Finding the strain along [100] under uniaxial stress that gives Ca2TaAlO6 (I4/m) the wanted minimum direct gap

Here's the question: at which strain along [100] under uniaxial stress does the minimum direct gap of Ca2TaAlO6 (I4/m) reach 4.062 eV, to within 0.003 eV? We answer it with LDA calculations in VASP. Before guessing, remember that the setting can only be -3, -2, -1 and 0 %, because those are the runs we are able to do.

We start at -1 % and get 4.052 eV. This falls short of the target. One result alone doesn't tell us which way to go, so a second run at -2 % follows and gives 3.999 eV.

Wrong direction. The next run is on the other side, at 0 %, which gives 4.068 eV. So the search ends without a hit. -1 % and 0 % are neighbours, and 4.062 eV falls between their results, but neither is within the tolerance. The closer one is 0 %, at 4.068 eV. A straight line between the two reaches 4.062 eV at about -0.4 %.